### The mean nearest-neighbour distance of CaCl2 (single layer) as a function of strain along the line at right angles to a shortest lattice vector under uniaxial stress: locating the target

We want the strain along the line at right angles to a shortest lattice vector under uniaxial stress at which the mean nearest-neighbour distance of CaCl2 (single layer) comes to 2.7484 Å, give or take 0.0020 Å, and we are finding it with SevenNet-l3i5 in SevenNet 0.13.0. Only -3, -1.5, 0, +1.5 and +3 % are open to us as settings for the runs.

We started at 0 % and got 2.7644 Å. Our current value is too high, and stretching a crystal usually moves its atoms apart. That tells us which side to search, so the next setting was -3 %, giving 2.7329 Å. Drawing a straight line through the last two results puts the target near -1.5 %. We ran the closest available setting, -1.5 %, and got 2.7480 Å. This meets the target of 2.7484 Å within the tolerance, and the search is finished.